Memo: biaxial strain in its plane needed to reach a target mean nearest-neighbour distance for BiSbTe2Se (single layer)

Question: at which biaxial strain in its plane does the mean nearest-neighbour distance of BiSbTe2Se (single layer) reach 3.0735 Å, within 0.0020 Å? Calculations with PBEsol in CP2K are used to answer it. Runs are available only at 0, +1, +2 and +4 %.

Starting at +1 % yields 3.0439 Å. Current result: too low. It is known that stretching a crystal usually moves its atoms apart. That points to +2 %, which gives 3.0538 Å. Drawing a straight line through the last two results puts the target near +4.0 %. At +4 %, the nearest setting available, the result is 3.0745 Å. Since this is within tolerance, the search ends after three runs.